Selection by band gap from crystals of space group Cmc2_1

This section searches 13 crystals of space group Cmc2_1 for a band gap of 4.9 eV ± 0.2 eV. Calculations use r2SCAN+D3(BJ) in VASP 6.6.1, one candidate at a time. The volume per atom of each candidate is known from earlier calculations:

| candidate | volume per atom (Å³) |
|---|---|
| AlHO2 | 7.83 |
| HgI2 | 40.34 |
| SiP | 20.46 |
| LiSi2N3 | 9.55 |
| GaInS3 | 22.23 |
| ScHO2 | 10.46 |
| GaInO3 | 12.34 |
| GaInSeS2 | 23.30 |
| HgBr2 | 32.23 |
| Mg3TeSe2 | 28.00 |
| In2Te5 | 35.14 |
| In2S3 | 23.79 |
| GaInTe3 | 32.19 |

In earlier results for crystals of space group Cmc2_1, volume per atom and band gap mostly move in opposite directions: a larger volume per atom means a smaller band gap. This informs which candidate is tried.

1. The first candidate is In2Te5. Its band gap is 1.0 eV.
2. Too low. Next candidate with a smaller volume per atom: ScHO2 (10.46 Å³), result 5.0 eV.

This crystal fits the search, which ends after two runs.